This section describes how I searched for the biaxial strain in the (10-10) plane at which the volume per atom of Ni4CuAgSn2 (R-3m) equals 14.131 Å³ within 0.010 Å³, with calculations at the MACE-MPA-0 level in MACE 0.3.16. Only -1.5, -0.75, 0, +0.75 and +1.5 % can be used as settings.

At 0 %, the first calculation yields 14.053 Å³.

The value so far is too low. Since stretching a crystal usually gives it more volume, I moved to +1.5 %, which gave 14.209 Å³.

A straight line through the last two runs reaches the target at about +0.75 %. The nearest available setting is +0.75 %, which gives 14.126 Å³.

That is close enough to the target of 14.131 Å³, and no further runs were needed.